Target band gap within crystals that contain bismuth

The task is to find, among 10 crystals that contain bismuth, one whose band gap is 2.869 eV within 0.100 eV. Calculations use PBE in Quantum ESPRESSO, one crystal at a time. Known volume per atom of the candidates, from earlier calculations, is listed below.

```
candidate	volume per atom (Å³)
Hf6CoBi2 (P-62m)	21.635
LiScBi2O7 (C2)	13.935
AgBiO3 (R-3)	15.344
Cd2BiAsSe6 (P31m)	27.130
Ba2InBi (Amm2)	42.117
ScBiO3 (R3m)	15.069
LaBiO3 (R3c)	17.666
GaInBiP (R3m)	29.636
Y2AlBiO6 (Fm-3m)	13.505
Sc2AlBiO6 (R-3)	12.649
```

Among crystals that contain bismuth, a larger volume per atom has mostly gone with a smaller band gap in earlier results, and the choice follows this.

The first candidate is Hf6CoBi2. Its band gap comes out at 0.000 eV.

To bring the value up, Sc2AlBiO6 follows, whose volume per atom of 12.649 Å³ is smaller. Result: 2.898 eV.

This crystal is the one looked for, found after two runs.